Pressure as a handle on the lattice parameter a of SiGeO4 (P2_1)

Here's the question: at which pressure does the lattice parameter a of SiGeO4 (P2_1) reach 4.4799 Å, to within 0.0300 Å? We answer it with CHGNet 0.3.0 calculations in the chgnet package. Here the choice is fixed in advance: a run is possible at 0, 2, 4 and 8 GPa and at no other setting.

At 0 GPa, the first calculation comes out at 5.0240 Å. We are too high at this point. The physics helps here: pressure usually shortens the lattice parameters. So we move to 4 GPa, and that gives 4.6840 Å. Put a straight line through the last two results and it crosses the target around 6.4 GPa. The closest setting on offer is 8 GPa, which gives 4.4614 Å. That is within the tolerance, so we stop.